Finding the thickness of a film with (110) faces that gives AlP (zinc blende) a chosen band gap

For AlP (zinc blende), we search for the thickness of a film with (110) faces that brings the band gap to 1.43 eV, accepting any result within 0.01 eV. All runs use r2SCAN in GPAW 26.7.0. Runs are available at 5.8, 9.7, 13.5 and 17.4 Å and at no other settings.

The first run, at 9.7 Å, gives 1.40 eV. This is too low. With a single run we cannot tell which direction to move, so a second run is made at 13.5 Å. It gives 1.43 eV. This is within the tolerance, so the search is complete.